Search for a given longitudinal speed of sound among crystals that contain aluminium

Among 9 crystals that contain aluminium, one is sought whose longitudinal speed of sound equals 6.69 km/s, to within 0.10 km/s. Candidates are calculated one after another with PBEsol, using the unnamed plane-wave code.

The candidates and their known values of the mean atomic mass are presented in the following table.

| candidate | structure | mean atomic mass (u) |
|---|---|---|
| Ti2Al2RhIrRu2 | I4mm | 80.9 |
| Al4GaInN6 | Cm | 31.4 |
| Al2InSb2As | Cm | 81.2 |
| Al2AsP | P-4m2 | 40.0 |
| Al3GaIn2N6 | P1 | 38.7 |
| Al3InSb3As | Pm | 79.5 |
| Al4AsP3 | P-43m | 34.5 |
| LaAlGa | P-6m2 | 78.5 |
| Al5FeCu4 | P4/mmm | 44.5 |

The choice of candidates rests on earlier findings for crystals that contain aluminium, according to which their mean atomic masses and longitudinal speeds of sound mostly vary in opposite directions.

1. The initial candidate, Al5FeCu4, gives a value of 6.14 km/s.
2. The value lies below the target. The next candidate is therefore Al4AsP3, with a lower mean atomic mass of 34.5 u, and its calculation yields 7.22 km/s.
3. Joining the last two results by a straight line indicates a mean atomic mass of roughly 39.4 u for the target. The nearest remaining candidate is Al2AsP (40.0 u), which gives 6.66 km/s.

Accordingly, this is the crystal sought, and no further candidates need to be examined.